Suppose we want the density of W3Mo2 (Fmmm) to be 15.070 g/cm³, within 0.040 g/cm³. At which biaxial strain in the (001) plane does this happen? We find out through calculations with PBE, run in CP2K 2026.2. Only -2, -1, 0, +1 and +2 % are available as settings for the runs, and any answer must be chosen from among them.

At -2 %, the starting point of the search, the result is 15.807 g/cm³. With a value that is too high, we can use what physics tells us to pick the next setting. In this case stretching a crystal usually lowers its density, which points toward -1 %, and that setting gives 15.617 g/cm³. From a linear estimate based on the latest two runs, the target should be reached at about +1.9 %. We choose +2 % as the nearest setting and obtain 15.085 g/cm³. That result is close enough to the target, 15.070 g/cm³, and the search ends after three runs.

Before moving on, let us collect the runs we have just described in one table, keeping the order in which they were done.

| strain (%) | density (g/cm³) |
|---|---|
| -2 | 15.807 |
| -1 | 15.617 |
| 2 | 15.085 |